**Tuning the band gap of TaVMoO8 (Cm) through the biaxial strain in the (100) plane**

The question was at which biaxial strain in the (100) plane the band gap of TaVMoO8 (Cm) reached 0.807 eV, within 0.007 eV. We answered it with WC calculations in SIESTA 5.4.2. The geometries came from an earlier relaxation with r2SCAN. The available settings were -4.5, -3, -1.5 and 0 %. No others could be used.

First we tried 0 %. That gave 0.952 eV. The first run had used the setting at one end of the range. Its result was too high. Only settings on one side were left. The next was -3 %. It gave 0.928 eV. That moved toward the target, but too little. We went further, to -4.5 %. It gave 0.809 eV. The target was 0.807 eV, and this result fell within the tolerance. The search ended.